## Mean nearest-neighbour distance of MnCoNi3Pd3 (P4mm) as a function of strain along [001] under uniaxial stress

Task: find the strain along [001] under uniaxial stress at which MnCoNi3Pd3 (P4mm) has a mean nearest-neighbour distance of 2.559 Å, give or take 0.001 Å. Each run uses PET-OMat-S in UPET. We can only run the calculations at -2, -1, 0, +1 and +2 %.

To begin, we take 0 %. This yields 2.562 Å.
The current value is too high. It is known that stretching a crystal usually moves its atoms apart. This points towards -1 %, which gives 2.559 Å.
That lies within the tolerance. The search is complete after two runs.